Target: a density of 8.701 g/cm³ ± 0.010 g/cm³ for HfNi2Si2 (I4/mmm). The setting varied is biaxial strain in the (001) plane, and each run is a PBE calculation in VASP. The available settings are limited to -1.6, -0.8, 0, +0.8 and +1.6 %.

Run 1 is at 0 % and gives 8.570 g/cm³. The current value is too low, and stretching a crystal usually lowers its density. The search therefore continued with -1.6 %, which produced 8.704 g/cm³. The result falls within the tolerance, which completes the search.